### Crystals that contain lithium: search for a prescribed mean nearest-neighbour distance

This section describes a search among 10 crystals that contain lithium for one whose mean nearest-neighbour distance equals 1.9995 Å, within 0.0300 Å. Each candidate is calculated individually with SevenNet-l3i5 in SevenNet 0.13.0. The following table lists the candidates and their known mean atomic mass.

```json
[
  {"candidate": "Li2NbBiO6 (R3)", "mean atomic mass (u)": 41.18},
  {"candidate": "LiAgSnN2 (P-4m2)", "mean atomic mass (u)": 52.31},
  {"candidate": "Li2MgGeO4 (C2/m)", "mean atomic mass (u)": 21.85},
  {"candidate": "LiAu3 (I4/mmm)", "mean atomic mass (u)": 149.46},
  {"candidate": "Sr2LiReO6 (Fm-3m)", "mean atomic mass (u)": 46.44},
  {"candidate": "Ba2NaLiH6 (Fm-3m)", "mean atomic mass (u)": 31.06},
  {"candidate": "Li2FeCoO4 (P2/m)", "mean atomic mass (u)": 24.08},
  {"candidate": "Li2NbVS6 (R3)", "mean atomic mass (u)": 35.01},
  {"candidate": "LiRh2Sn (Heusler)", "mean atomic mass (u)": 82.87},
  {"candidate": "LiInTe2 (R-3m)", "mean atomic mass (u)": 94.24}
]
```

Previous calculations on crystals that contain lithium show a tendency for the mean nearest-neighbour distance to be larger when the mean atomic mass is higher. This tendency informs the choice of the next candidate.

For LiAu3, the first crystal considered, the calculation gives 2.8676 Å. Since the result exceeds the target, the next candidate should have a lower mean atomic mass. LiAgSnN2, at 52.31 u, is selected and yields 2.1732 Å. From the last two results, a linear estimate indicates a mean atomic mass of approximately 28.01 u. The next candidate is therefore Ba2NaLiH6 (31.06 u), with the result 2.1554 Å. This is too high, so a crystal with a lower mean atomic mass is chosen next: Li2MgGeO4, with a mean atomic mass of 21.85 u. It gives 1.9844 Å. With this result the search is complete after four runs. The crystal matches 1.9995 Å within the tolerance.